Target: a surface energy of 2.37 J/m² within 0.05 J/m², among 10 films that contain tantalum. Each candidate was calculated individually with PBE using CP2K. For each candidate, the mean nearest-neighbour distance is available from earlier calculations and is given in the following table.

| candidate | crystal structure | film | mean nearest-neighbour distance (Å) |
|---|---|---|---|
| CaTa2O6(100) | P4_2/mnm | 4.9 Å | 1.907 |
| Ta3B4(010) | Immm | 8.2 Å | 2.034 |
| ScTaAl2(100) | Pmn2_1 | 5.7 Å | 2.731 |
| LuTaO4(001) | P2/c | 10.5 Å | 1.938 |
| TaRu3(111) | Cu3Au type | 4.5 Å | 2.567 |
| TiTaRu2(110) | P4/mmm | 4.4 Å | 2.564 |
| TaAgW3(010) | Cm | 4.6 Å | 2.645 |
| ScTaO4(001) | P2/c | 5.2 Å | 1.893 |
| TaV(100) | Cmmm | 9.6 Å | 2.625 |
| TaGe2(0001) | P6_222 | 9.0 Å | 2.611 |

The choice of candidates relied on earlier results for films that contain tantalum, in which the surface energy is mostly higher where the mean nearest-neighbour distance is larger.

The search starts with ScTaO4(001), which gives 1.14 J/m². Since the value falls short of the target, TiTaRu2(110) was taken next because of its larger mean nearest-neighbour distance of 2.564 Å. The result is 2.22 J/m². Linear estimate: a mean nearest-neighbour distance of about 2.657 Å. Nearest remaining candidate: TaAgW3(010), with 2.645 Å. Result: 2.34 J/m². This crystal meets the criterion, and the search stops here.